I sought, among 14 crystals that contain palladium, a crystal with a mean nearest-neighbour distance of 2.61 Å within 0.01 Å. The mean nearest-neighbour distance was computed with PBEsol in the unnamed code, one candidate at a time.

The candidates and their known mean atomic masses are as follows.

```
candidate    structure  mean atomic mass (u)
CuPd              R-3m                  85.0
PdSn2         fluorite                 114.6
PdRu             P-6m2                 103.7
NiPdGe2         Pmn2_1                  77.6
Ag3Pd3Sn2         Pmm2                 110.0
Ni2PdSn4            P1                  99.8
Pd3Sn4            C2/m                 113.4
LuPd2Sn        Heusler                 126.6
Pd6SiGe2         P-62m                  90.2
Pd2Mo             Immm                 102.9
CuAg6Pd5Sn4       Fmm2                 107.4
AuPd              R-3m                 151.7
Au2Pd           I4/mmm                 166.8
PdGe              Pnma                  89.5
```

In earlier results for crystals that contain palladium, the mean atomic mass and the mean nearest-neighbour distance have mostly risen together, a higher mean atomic mass going with a larger mean nearest-neighbour distance. I follow this trend in picking the next candidate.

I began with Au2Pd, for which the mean nearest-neighbour distance comes out as 2.77 Å. As the value is too high, I went on to AuPd, whose mean atomic mass of 151.7 u is lower. The calculation gives 2.81 Å. Against the tendency I had assumed, AuPd moves the value away from the target. This shows that the mean atomic mass does not determine everything. The search continues. Since the value exceeds the target, the next candidate should have a lower mean atomic mass. I chose PdSn2 (114.6 u) and obtained 2.79 Å. The result is above the target. Moving to a lower mean atomic mass, I took CuPd, at 85.0 u, which gives 2.61 Å. This is the crystal I was looking for, so the search ends here, after four runs.